Among 13 films with (010) faces, one with an ionisation energy of 9.37 eV to within 0.10 eV is sought. Candidates are calculated one after another, using HSE06@PBE in GPAW 26.7.0. Geometries were taken from a prior relaxation with PBEsol.

The table below lists the band gap of each candidate, taken from earlier calculations.

| candidate | crystal structure | film | band gap (eV) |
|---|---|---|---|
| SnS(010) | Pnma | 8.1 Å | 1.671 |
| Ge2N2O(010) | Cc | 8.1 Å | 3.129 |
| Ga5InP6(010) | Cm | 17.5 Å | 1.664 |
| SiO2(010) | Pna2_1 | 7.0 Å | 5.538 |
| AlGaInN3(010) | Cm | 9.7 Å | 2.366 |
| AlGa2N3(010) | Imm2 | 14.2 Å | 3.428 |
| Al2GaP3(010) | Imm2 | 17.4 Å | 1.841 |
| Li3AuS2(010) | Ibam | 16.9 Å | 2.711 |
| TaInO4(010) | P2/c | 17.4 Å | 4.853 |
| Cd3Se2S(010) | Imm2 | 19.1 Å | 1.851 |
| ZrGeO4(010) | Cmmm | 6.7 Å | 3.690 |
| Ta2O5(010) | Pmmn | 6.5 Å | 3.788 |
| ZnCd3HgTe5(010) | Cm | 6.8 Å | 2.086 |

Within films with (010) faces, earlier results associate a larger band gap mostly with a higher ionisation energy, which guides the choice.

For the first candidate, ZnCd3HgTe5(010), the ionisation energy comes out as 5.57 eV. Since the value falls short of the target, the search moves to a larger band gap and takes SiO2(010) (5.538 eV). Its result is 9.37 eV. The value is within the tolerance of the target, so this is the crystal that was looked for, and two runs were needed.